Which of 12 crystals of space group P-31m has a minimum direct gap of 2.63 eV, within 0.20 eV? We calculate the minimum direct gap for one candidate at a time with PBE in VASP.

Earlier calculations provide the volume per atom for all candidates, as listed here.

```
candidate       volume per atom (Å³)
Li2ZrF6                         11.5
PbAs2O6                         13.2
Al2GaIn3Cu6O12                  12.4
CaAs2O6                         12.0
ScInCu2O4                       13.7
BaSb2O6                         16.4
Li2HfF6                         11.4
SrAs2O6                         13.0
PbSb2O6                         15.3
CaSb2O6                         13.9
HgAs2O6                         12.1
Li2SnF6                         11.3
```

The search relies on a rule for crystals of space group P-31m. From earlier results, those with a larger volume per atom mostly show a smaller minimum direct gap.

1. First we calculate CaAs2O6. The minimum direct gap is 3.60 eV.
2. This is too high. So a crystal with a larger volume per atom is next: SrAs2O6, with 13.0 Å³. It gives 3.52 eV.
3. The result is above the target. Next is ScInCu2O4, whose volume per atom is larger, at 13.7 Å³. It gives 1.23 eV.
4. A linear estimate from the last two results gives a volume per atom of about 13.3 Å³. The closest remaining candidate is PbAs2O6, at 13.2 Å³. The result is 2.55 eV.

The search is complete. This is the crystal it was looking for.